The question is at which thickness of a film with (110) faces the ionisation energy of CaO (rock salt) reaches 3.633 eV, within 0.002 eV. Calculations with PBE in CP2K answer it. The set of accessible settings is limited to 3.4, 6.8, 10.2 and 13.7 Å.

A first run at 10.2 Å gives 3.636 eV. The value is too high. A single run cannot show the direction. So a second run is made at 3.4 Å, giving 3.841 eV. The result moved away from the target. So the search turns to 13.7 Å, on the other side. It gives 3.632 eV. This lies within the tolerance. The search ends after three runs.